Selecting one of the crystals of space group Pm that contain copper by its maximum zone-centre phonon frequency without LO shift

Out of 9 crystals of space group Pm that contain copper we seek one whose maximum zone-centre phonon frequency without LO shift is 589.1 cm⁻¹ to within 4.0 cm⁻¹, computing the maximum zone-centre phonon frequency without LO shift for one candidate at a time with PET-OMat-S in UPET. The mean nearest-neighbour distance of each candidate is known from earlier calculations and is listed in the table below.

| candidate | mean nearest-neighbour distance (Å) |
|---|---|
| NiCu3Sb3As5 | 2.48 |
| Nb2CoCu | 2.62 |
| In2Ni4CuAg | 2.59 |
| Co9CuAg2 | 2.45 |
| ZnBe2Al2Cu | 2.31 |
| ZrCu2PbSe4 | 2.52 |
| In5Cu3 | 2.69 |
| Ni4CuAgSb2 | 2.56 |
| Cu3Ag7Pd2Sn4 | 2.80 |

In earlier results for crystals of space group Pm that contain copper, those with a larger mean nearest-neighbour distance mostly had a lower maximum zone-centre phonon frequency without LO shift. This trend is used to decide which candidate to try next. ZrCu2PbSe4 is calculated first, and its maximum zone-centre phonon frequency without LO shift is 206.3 cm⁻¹. The result lies below the target, which points to a smaller mean nearest-neighbour distance. The next candidate is ZnBe2Al2Cu, with 2.31 Å, and it gives 588.1 cm⁻¹. That is within the tolerance, so this is the crystal the search was meant to find.